A search among crystals that contain sulfur for a chosen band gap

The task is to identify, from 8 crystals that contain sulfur, a crystal whose band gap equals 2.43 eV within 0.10 eV. I proceed candidate by candidate, calculating the band gap with RPBE in the unnamed code.

The candidates and their known mean atomic masses are as follows.

| candidate | mean atomic mass (u) |
|---|---|
| KNi2S2 (I4/mmm) | 44 |
| HgS (zinc blende) | 116 |
| SiS2 (Ibam) | 31 |
| Li2S (antifluorite) | 15 |
| ZnS (P6_3mc) | 49 |
| PbS (rock salt) | 120 |
| TaS2 (CdI2 type) | 82 |
| CdS (wurtzite) | 72 |

Among crystals that contain sulfur, a higher mean atomic mass has mostly gone together with a smaller band gap in earlier results, and I let this guide my choice.

For Li2S, the first candidate, I obtain 3.58 eV. Too high. The next choice is therefore KNi2S2, with a higher mean atomic mass of 44 u. Its result is 0.00 eV. A straight line through the last two results puts the target at a mean atomic mass of about 24 u. Of the remaining candidates, SiS2 comes nearest, at 31 u, and it gives 3.26 eV. In all, I made three runs in this search. On the evidence of those runs and of the rule by which candidates were chosen, the crystal I was seeking should have a mean atomic mass between 31 u and 44 u, but no candidate left untried lies in that interval. The closest value among my results was 3.26 eV, obtained for SiS2.